### Finding a crystal with a chosen work function among films that contain carbon

Among 11 films that contain carbon, one with a work function of 3.42 eV is sought. The tolerance is 0.07 eV. Calculations run one by one with GPAW 26.7.0 and PBE. The table below lists one value per candidate. That value is the mean nearest-neighbour distance, taken from earlier calculations.

| candidate | crystal structure | film | mean nearest-neighbour distance (Å) |
|---|---|---|---|
| TaVC2(10-10) | R-3m | 3.6 Å | 2.044 |
| Ta2C(10-10) | – | 8 Å, Ta at the surface | 2.153 |
| Y2C(11-20) | R-3m | 3.6 Å | 2.228 |
| Zr2Ta3C5(001) | – | 11 Å, Zr at the surface | 2.233 |
| WMoC(11-20) | R3m | 7.5 Å | 2.061 |
| TaNb2C3(001) | I4/mmm | 6.7 Å | 2.167 |
| SiGePbC(11-20) | R3m | 5.8 Å | 2.091 |
| GeC(11-20) | R-3m | 4.9 Å | 1.709 |
| Si4C(110) | C2/m | 4.8 Å | 2.041 |
| HfTaC2(110) | P4/mmm | 4.6 Å | 2.211 |
| Hf2TaNbC4(110) | P4/mmm | 4.6 Å | 2.204 |

Earlier results for films that contain carbon show a trend. Those with a larger mean nearest-neighbour distance mostly have a smaller work function. This guides the choice of candidate. The calculation for HfTaC2(110) comes first. Its work function is 3.12 eV. The target is higher. Hence Ta2C(10-10) is tried, whose mean nearest-neighbour distance is smaller at 2.153 Å. Its value is 3.72 eV. The linear estimate from the last two results is a mean nearest-neighbour distance of roughly 2.182 Å. TaNb2C3(001), with 2.167 Å, is the closest of those left, and its result is 3.42 eV. This result meets the target of 3.42 eV. The search ends with this crystal.